Which of 9 single layers has an ionisation energy of 6.1 eV, within 0.1 eV? The ionisation energy is calculated with PBE in CP2K, one candidate at a time.

Before the search, the band gap of each candidate is known from previous calculations, as listed below.

| candidate | band gap (eV) |
|---|---|
| PbSb2Te4 | 0.77 |
| Al4Se3S | 2.00 |
| SrCaCd2Br8 | 3.23 |
| ZnCl2 | 4.44 |
| BiSb3Te4SeS | 0.68 |
| ZrPtSe4 | 0.25 |
| TaReS4 | 1.17 |
| GeSnSb4Te6Se2 | 0.57 |
| WMoO4 | 1.08 |

Among single layers, a larger band gap mostly goes with a higher ionisation energy, as earlier results show. The search uses this to pick candidates. For the first candidate, ZnCl2, the result is 8.0 eV. Above the target: the next choice is Al4Se3S, with a smaller band gap of 2.00 eV, giving 5.9 eV. The result is too low. With a larger band gap of 3.23 eV, SrCaCd2Br8 is next and gives 7.4 eV. The search ends without a match. From the results so far and the rule that guided the search, the wanted crystal should have a band gap between 2.00 eV and 3.23 eV. None of the untried candidates falls in that range. The closest result is that of Al4Se3S, with 5.9 eV.